# Finding the biaxial strain in the (0001) plane that gives Sc4Al3N7 (R-3m) a desired in-plane stress

At which biaxial strain in the (0001) plane does the in-plane stress of Sc4Al3N7 (R-3m) come to -12.3 GPa, within a tolerance of 1.0 GPa? To answer this, a series of r2SCAN calculations was run in VASP 6.6.1. Calculations are available only at -2, -1, +1 and +2 %, so the answer can be given only in terms of these settings.

The first run, at -1 %, gives -5.9 GPa. It is established that more stretching needs more tensile stress. As the value found up to this point is too high, the search continued at -2 %, where the calculation gave -12.3 GPa. This falls within the tolerance around the target of -12.3 GPa, so the search closes after two runs.